# Using share of Mg replaced by Ag to adjust the volume per atom of LaMg3 (Fm-3m)

For LaMg3 (Fm-3m), the volume per atom depends on the share of Mg replaced by Ag. We look for the setting that gives 22.579 Å³, within 0.100 Å³, using PBEsol in SIESTA 5.4.2. The choice is restricted. Runs are possible at 0, 33.3, 66.7 and 100 %, and not at values in between.

The search begins at 100 %, and this run gives 21.671 Å³. The opening run, at one extreme of the settings, fell short of the target. Because of this, only settings on one side are left. We try 66.7 % next and obtain 22.593 Å³. The result lies within the tolerance, so no further runs are needed.